The question here is which pressure brings the lattice parameter c of BeSe (NiAs type) to 5.418 Å, with a tolerance of 0.006 Å. The runs were done with HSE06 in VASP. Runs are possible only at the following settings: 0, 2, 4, 6 and 8 GPa.

At 0 GPa, the first result is 5.515 Å. So far the result is too high, and pressure usually shortens the lattice parameters. That points to 4 GPa as the next setting. It gives 5.446 Å. From the last two runs, a linear estimate places the target at about 5.6 GPa. At 6 GPa, the nearest available setting, we obtain 5.415 Å. This is within the tolerance, so the search ends here.